## Surface energy across films with (10-10) faces: a search for a target value

We search among 13 films with (10-10) faces for one with a surface energy of 0.30 J/m² within 0.07 J/m², computing one candidate at a time with MACE-MPA-0+D3(BJ) in MACE 0.3.16. Before the search starts, we list the mean nearest-neighbour distance of each candidate from earlier calculations.

| candidate | crystal structure | film | mean nearest-neighbour distance (Å) |
|---|---|---|---|
| ScAl2Ga3N6(10-10) | P31m | 4.8 Å | 1.86 |
| SiSnC2(10-10) | P6_3mc | 5.8 Å | 1.90 |
| CsICl2(10-10) | R-3m | 5.4 Å | 2.81 |
| Na3Sb(10-10) | P6_3/mmc | 9.2 Å | 2.95 |
| GaInO3(10-10) | P6_3/mmc | 8.6 Å | 1.98 |
| MgZnCdTe3(10-10) | P6_3mc | 3.9 Å | 2.69 |
| ScInO3(10-10) | P6_3/mmc | 12.0 Å | 2.08 |
| SiO2(10-10) | P3_121 | 5.7 Å | 1.59 |
| Al3GaIn2N6(10-10) | P31m | 4.9 Å | 1.90 |
| InN(10-10) | wurtzite | 9.2 Å | 2.13 |
| Zn2CdSe3(10-10) | P6_3mc | 3.5 Å | 2.44 |
| Al3In3Sb2AsP3(10-10) | P31m | 18.9 Å | 2.49 |
| ZnTe(10-10) | wurtzite | 3.7 Å | 2.61 |

Among films with (10-10) faces, a larger mean nearest-neighbour distance has mostly gone together with a lower surface energy in earlier results, and the search makes use of this. We begin with GaInO3(10-10) and find 1.14 J/m². Too high. Next comes Al3In3Sb2AsP3(10-10), with a larger mean nearest-neighbour distance of 2.49 Å. We obtain 0.41 J/m². From a linear estimate through the last two points, the target lies at a mean nearest-neighbour distance of about 2.57 Å. ZnTe(10-10), at 2.61 Å, comes closest and returns 0.34 J/m². The value meets the target of 0.30 J/m² within the tolerance, so this crystal is the one we want.